The question was which of 16 crystals of space group Cmmm reaches a maximum zone-centre phonon frequency without LO shift of 222.9 cm⁻¹ within 20.0 cm⁻¹, and we answered it by calculating one candidate at a time with SevenNet-l3i5 in SevenNet 0.13.0. For each candidate the mean nearest-neighbour distance is already known from earlier calculations:

<table>
<tr><th>candidate</th><th>mean nearest-neighbour distance (Å)</th></tr>
<tr><td>Zr2HfPb3O9</td><td>2.21</td></tr>
<tr><td>GeSnO4</td><td>1.95</td></tr>
<tr><td>HfSnO4</td><td>2.09</td></tr>
<tr><td>TiV</td><td>2.70</td></tr>
<tr><td>HfGeO4</td><td>1.96</td></tr>
<tr><td>Ba3LaSi8</td><td>2.71</td></tr>
<tr><td>Co3IrSi8</td><td>2.32</td></tr>
<tr><td>CaHgF4</td><td>2.29</td></tr>
<tr><td>HfSiO4</td><td>1.86</td></tr>
<tr><td>LuYMgGe2</td><td>2.75</td></tr>
<tr><td>Zn3SnS4</td><td>2.58</td></tr>
<tr><td>IrWO4</td><td>2.03</td></tr>
<tr><td>KBiF4</td><td>2.33</td></tr>
<tr><td>Cr2MoO9</td><td>1.84</td></tr>
<tr><td>ZnCd3F8</td><td>2.15</td></tr>
<tr><td>NbRu3O8</td><td>1.99</td></tr>
</table>

Among crystals of space group Cmmm, a larger mean nearest-neighbour distance has mostly gone with a lower maximum zone-centre phonon frequency without LO shift in earlier results, and this guides which candidate to try. We started with Ba3LaSi8, which gives 350.4 cm⁻¹. The value is above the target, and the next candidate therefore has a larger mean nearest-neighbour distance. For LuYMgGe2, with 2.75 Å, the result is 224.9 cm⁻¹. This lies within the tolerance around the target of 222.9 cm⁻¹, so this crystal is the one sought, found after two runs.